Using r2SCAN+D3(BJ) in VASP, we calculated the effective electron mass of one candidate at a time, looking among 11 sheets that contain tellurium for a value of 0.127 mₑ within 0.010 mₑ.

Before the search, we gathered the minimum direct gap of each candidate from earlier calculations:

```
candidate            form  minimum direct gap (eV)
W2TeSe2S         2 layers                    0.823
WMoTe2S2         2 layers                    1.352
InTe             3 layers                    1.231
MoTeS        single layer                    1.522
Sb4Te5Se         3 layers                    0.440
BiSbTe2Se        3 layers                    0.554
GaIn3Te4     single layer                    1.764
BiTeI            4 layers                    0.777
W2TeS3       single layer                    1.739
BiSb5Te7Se2      2 layers                    0.588
Sb6Te4Se4S       2 layers                    0.576
```

For sheets that contain tellurium, earlier results indicated that a larger minimum direct gap mostly went with a larger effective electron mass. We used this to choose among the candidates.

We began with BiSbTe2Se and obtained 0.097 mₑ. The last value fell short of the target, so BiSb5Te7Se2, with its larger minimum direct gap of 0.588 eV, was calculated next, giving 0.125 mₑ. The value was close enough to 0.127 mₑ, and the search stopped with this crystal.